**Determination of the strain along [1-100] under uniaxial stress that sets the volume per atom of FeCoSi4 (R-3m)**

Question: at which strain along [1-100] under uniaxial stress does the volume per atom of FeCoSi4 (R-3m) reach 12.91 Å³, within 0.01 Å³? Calculations with PET-OMat-S in UPET are used to answer it. The available settings are restricted to -2.4, -1.2, 0, +1.2 and +2.4 %.

The first run, at 0 %, gives 12.99 Å³. The current value is too high. Since stretching a crystal usually gives it more volume, the next run moves to -1.2 %, which gives 12.94 Å³.

Fitting a straight line to the last two results puts the target near -1.9 %. The run is made at -2.4 %, the nearest available setting, and gives 12.91 Å³. This is within the tolerance of the target, and the search stops after three runs.